Calculations with PET-OMAD-S in UPET are used to find, among 11 crystals of four elements, a crystal whose volume per atom equals 25.8 Å³ to within 0.5 Å³. Only one candidate is calculated at a time. Known values of the mean atomic mass are collected for every candidate in the table below.

\begin{tabular}{lrr}
\hline
candidate & structure & mean atomic mass (u) \\
\hline
Ta3NbWMo3 & Cmm2 & 138.4 \\
Zr2Ta2SiC3 & R3m & 76.1 \\
Hf2Ti2VN5 & R-3m & 57.4 \\
Sc2Al3InN6 & Amm2 & 30.8 \\
BaSr2Ti3O9 & P4/mmm & 40.0 \\
Ga2In2AsN3 & Cm & 60.8 \\
Ta3Mo3C5N & P2 & 75.4 \\
Al2Ga2P3N & Amm2 & 37.5 \\
TiTaCN & R3m & 63.7 \\
Ta4InTe4Se4 & F-43m & 128.1 \\
CdCu2GeSe4 & I-4 & 78.5 \\
\hline
\end{tabular}

For crystals of four elements, a higher mean atomic mass has been found in earlier results to go mostly with a larger volume per atom, and the selection was guided accordingly.

For Ga2In2AsN3, the first candidate, the volume per atom is calculated to be 15.9 Å³.

This result is too low, so a crystal with a higher mean atomic mass is taken next: Ta4InTe4Se4, with a mean atomic mass of 128.1 u. It gives 25.6 Å³.

As this value lies within the tolerance of the target, the search among the crystals was concluded with this candidate.